# Crystals that contain zinc: search for a given bulk modulus

We searched 8 crystals that contain zinc for one with a bulk modulus of 59.8 GPa (within 0.9 GPa). Candidates were calculated one after another with Stillinger-Weber in LAMMPS.

Each candidate's mean nearest-neighbour distance had been calculated earlier. These values are given below.

| candidate | structure | mean nearest-neighbour distance (Å) |
|---|---|---|
| Zn4CdSeS4 | Cm | 2.3789 |
| ZnCd6Te6Se | Cm | 2.7100 |
| ZnHg2Te2S | P3m1 | 2.5719 |
| Zn3Cd2TeS4 | R3m | 2.4322 |
| Zn2Hg3Se2S3 | R3m | 2.4503 |
| Zn4HgS5 | I-4m2 | 2.3657 |
| Zn3Cd2Te2Se3 | R3m | 2.5454 |
| Zn2Cd2TeSe3 | Fmm2 | 2.5405 |

We used a trend from earlier results for crystals that contain zinc: those with a larger mean nearest-neighbour distance mostly have a lower bulk modulus.

We started with Zn4CdSeS4, which gave 75.2 GPa. Too high. The next candidate, Zn2Cd2TeSe3, had a larger mean nearest-neighbour distance of 2.5405 Å and came out at 60.2 GPa. This crystal met 59.8 GPa, which ended the search after two runs.